# The band gap of crystals that contain aluminium and the choice of a crystal

A band gap of 2.73 eV, within 0.10 eV, is sought among 13 crystals that contain aluminium, calculating the candidates one by one with PW91 in GPAW. Structural relaxation had been carried out separately, with PBEsol.

Already known for each candidate is the mean atomic mass, listed as follows.

```
candidate,structure,mean atomic mass (u)
Sc2AlInO6,P-6m2,32.77
AlIn3N4,C2/m,53.43
AlSbO4,P3_221,35.46
Y2AlSi2,Immm,52.19
ScAlInN3,I4mm,38.13
Sc2AlBiO6,P-6m2,42.19
Al2CdTe2Se2,Ama2,82.79
AlGaCdS4,I-4,48.19
InAlN2,Pmn2_1,42.45
Al3Pd4Ge,R3,72.41
AlGa2Sb3,I-4m2,88.62
Al4SbAsP2,Pmm2,45.82
Zr4Al2CN,P-3m1,55.61
```

Earlier results for crystals that contain aluminium show that those with a higher mean atomic mass mostly have a smaller band gap. The choice of candidate follows this rule. First, AlIn3N4 is calculated, giving 0.71 eV. The result is too low, which points to a lower mean atomic mass. The next candidate is therefore AlSbO4, with a mean atomic mass of 35.46 u, and it gives 2.75 eV. With this value inside the tolerance, the search is complete after two runs.